Aim: find the biaxial strain in the (001) plane at which Sn (diamond) has a mean nearest-neighbour distance of 2.8011 Å, within 0.0010 Å. The runs use LDA in SIESTA. Worth bearing in mind that runs are limited to -1.5, -0.75, 0, +0.75 and +1.5 %.

At +1.5 % the calculation returns 2.8286 Å.

0 % was chosen next because stretching a crystal usually moves its atoms apart and the last value was too high. It comes out at 2.8143 Å.

Drawing a straight line through the last two points puts the target near -1.38 %. We run the nearest available setting, -1.5 %, and get 2.8007 Å.

This is within tolerance, so the answer is -1.5 %, giving 2.8007 Å against a target of 2.8011 Å. In all, three runs were needed.

Table of runs below, listed in the order they were carried out.

```
strain (%)  mean nearest-neighbour distance (Å)
1.5                                      2.8286
0                                        2.8143
-1.5                                     2.8007
```